The target is a density of 4.38 g/cm³ for Si2Ge3 (R3m). A deviation of up to 0.01 g/cm³ is acceptable. We change the biaxial strain in the (0001) plane and calculate with PET-OMAD-S in UPET 0.3.1. Only the following settings can be chosen for a run: -2.4, -1.6, -0.8 and 0 %.

Let us start with 0 %. The result is 4.22 g/cm³. The current value is too low. Here the physics helps, since stretching a crystal usually lowers its density. The next setting is therefore −0.8 %. It gives 4.28 g/cm³. The last two runs define a straight line. That line hits the target near −2.13 %. We run at −2.4 %, the nearest setting, and obtain 4.38 g/cm³. This result is within the tolerance. No more runs are needed.